Selecting crystals that contain lithium by their band gap

Calculations with HSE06@PBE in GPAW were used to find which of 11 crystals that contain lithium has a band gap of 0.836 eV, within 0.200 eV. We calculated one candidate at a time. Structural relaxation was carried out earlier with a separate method, PBE+D3(BJ).

Each candidate is listed below with its known mean atomic mass.

| candidate | structure | mean atomic mass (u) |
|---|---|---|
| LiAsO2 | P3m1 | 28 |
| RbLiBr2O8 | R3m | 32 |
| LiAlNCl | R3m | 21 |
| LiGaCl4 | C2/m | 36 |
| LiSbO2 | P3m1 | 40 |
| LiAsBr4 | C2/m | 67 |
| LiPH2O2 | C2/m | 12 |
| LiH2N | P4_2/ncm | 6 |
| LiAsNF | R3m | 29 |
| LiAuI4 | P2_1/c | 119 |
| LiBH8O7 | P-1 | 8 |

In earlier results for crystals that contain lithium, crystals whose mean atomic mass is higher mostly have a smaller band gap. We rely on this trend when selecting candidates.

For the first candidate, LiAsBr4, the band gap came out as 2.774 eV.

The last result exceeded the target. We therefore moved to a higher mean atomic mass and calculated LiAuI4 (119 u), obtaining 0.949 eV.

It is therefore the crystal that was looked for. The search required two runs.